Selection of films with (11-20) faces by ionisation energy

The question addressed here is which of 16 films with (11-20) faces has an ionisation energy of 4.98 eV, within 0.04 eV. The ionisation energy is calculated for one candidate at a time with PBEsol+D3(BJ) in SIESTA. The calculations rest on crystal structures obtained beforehand by relaxation with PBE.

The table below lists the band gap of every candidate, taken from earlier calculations.

```
candidate           crystal structure    film  band gap (eV)
MgZn3O4(11-20)                   P3m1   8.2 Å          1.792
CdHgTeSe(11-20)                  P3m1   6.8 Å          1.540
Al3Ga2Sb4As(11-20)                R3m   8.7 Å          0.791
Mg2SeS(11-20)                     R3m   8.3 Å          2.940
MgZn3Se2S2(11-20)                P3m1  10.0 Å          2.346
ZnS(11-20)                        R3m   5.8 Å          2.972
AlInHgO4(11-20)                   R3m   8.4 Å          1.063
ZnSiN2(11-20)                     R3m   7.7 Å          1.247
B2SbAs(11-20)                    P3m1   3.6 Å          0.996
LiAlO2(11-20)                    R-3m   8.5 Å          3.574
Zn3GeO4(11-20)                    R3m   5.1 Å          1.515
AlInAs2(11-20)                    R3m   6.3 Å          0.482
In5As2P3(11-20)                   R3m   8.6 Å          1.139
AlInCdO4(11-20)                   R3m   8.4 Å          1.056
MgZn2CdO4(11-20)                 P3m1   5.0 Å          1.644
GaInAsP(11-20)                    R3m  10.4 Å          0.991
```

Prior results for films with (11-20) faces suggest that the ionisation energy is mostly higher where the band gap is larger, and the search makes use of this relation. The initial candidate, MgZn3Se2S2(11-20), gives a value of 5.95 eV. The value lies above the target. The next candidate is therefore Al3Ga2Sb4As(11-20), with a smaller band gap of 0.791 eV, and its calculation yields 4.73 eV. A straight line through the last two results places the target at a band gap of about 1.110 eV. Among the remaining candidates, In5As2P3(11-20) comes nearest, with 1.139 eV, and gives 5.03 eV. A linear estimate based on the last two calculations gives a band gap of approximately 1.081 eV. The search continues with AlInHgO4(11-20), whose band gap of 1.063 eV is the nearest available, and obtains 6.11 eV. The result for AlInHgO4(11-20) moved away from the target, contrary to the rule of thumb, which shows that the band gap does not determine the outcome alone. The search continues nonetheless. Since the value exceeds the target, the search turns to a crystal with a smaller band gap, namely GaInAsP(11-20) (0.991 eV). The result is 5.00 eV. The value lies within the tolerance of the target, and the crystal sought has been identified after five runs.